The search covers 14 crystals with the half-Heusler structure, looking for an elastic constant C11 of 141.55 GPa with a tolerance of 8.00 GPa. Each candidate is calculated separately with MACE-MPA-0 in MACE 0.3.16. Values of the volume per atom, known from earlier calculations, are given for each candidate in the table below.

| candidate | volume per atom (Å³) |
|---|---|
| PtRhSi | 15.07 |
| NiReSb | 16.90 |
| ScAuSn | 23.23 |
| ScNiAs | 16.43 |
| TiMoSi | 17.24 |
| LaPtBi | 27.93 |
| LiAlGe | 17.95 |
| DyPtBi | 25.30 |
| LiTbSn | 24.12 |
| TiNiSi | 14.44 |
| TiVSi | 17.45 |
| RuMoSi | 16.58 |
| LuAuSn | 24.40 |
| InNiSb | 20.88 |

Among crystals with the half-Heusler structure, a larger volume per atom mostly goes with a lower elastic constant C11, according to earlier results. The search uses this trend to pick the next candidate.

1. The first candidate is LiAlGe, with an elastic constant C11 of 98.87 GPa.
2. The next candidate, ScNiAs, has a smaller volume per atom of 16.43 Å³, chosen because the last result was too low. Its result is 209.06 GPa.
3. Following a straight line through the two latest results, the target lies at a volume per atom near 17.36 Å³, so TiVSi (17.45 Å³), the nearest remaining candidate, is tried and gives 127.58 GPa.
4. A straight line through the last two results puts the target at a volume per atom of about 17.28 Å³. Of the remaining candidates, TiMoSi comes nearest with 17.24 Å³ and gives 140.30 GPa.

With this result the crystal sought is found, and no further candidates are examined.